Tuning the strain normal to the plane of WAs2 (C2/m) by biaxial strain in the (001) plane

The question addressed here is at which biaxial strain in the (001) plane the strain normal to the plane of WAs2 (C2/m) comes to 1.296 % within 0.100 %. Calculations with CHGNet 0.3.0 in the chgnet package provide the answer. Calculations are available only at the settings -1, -0.5, +0.5 and +1 %.

The first run, at +0.5 %, gives -0.571 %. Physical reasoning fixes the next step. The present value is too low, and a crystal that is stretched in a plane usually gets thinner across it, so the search continues with -0.5 %, giving 0.625 %. The last two runs, joined by a straight line, point to roughly -1.06 %. At -1 %, the closest setting that can be used, the result is 1.312 %. This satisfies the tolerance, which concludes the search.